The search covers 14 crystals that contain phosphorus. Sought: a formation energy of -0.2700 eV/atom within 0.0300 eV/atom, calculated with PBEsol in the unnamed code, one candidate per run.

Earlier calculations give the following volume per atom for the candidates.

```
candidate    structure  volume per atom (Å³)
In6As5P             Cm                27.713
In5Sb2P3          Imm2                28.733
AlGa3P4           P3m1                20.200
ThNi2P2         P4/nmm                14.730
AlIn2Sb2P         P3m1                29.527
Ta2NbPS10         Pmm2                21.462
AlIn2BP4            Cm                20.140
Al3Sb2P           P3m1                26.053
Cr3P             I-42m                11.113
Al6AsPN4          P3m1                13.492
TaWMoP3             R3                14.600
Al3AsP2             Cm                21.217
CuBiPCl         Pmn2_1                22.067
Mg2GeSnAs3P         P1                25.338
```

The choice of candidate relies on earlier results for crystals that contain phosphorus, in which a larger volume per atom mostly came with a higher formation energy.

First candidate: In5Sb2P3, with a formation energy of -0.1240 eV/atom. Since the value is above the target, Al3Sb2P follows, with its smaller volume per atom of 26.053 Å³. It gives -0.2026 eV/atom. Linear estimate from the last two results: volume per atom about 23.755 Å³. Closest remaining candidate Mg2GeSnAs3P (25.338 Å³) gives -0.2582 eV/atom. That matches the target within tolerance. The search ends with this crystal.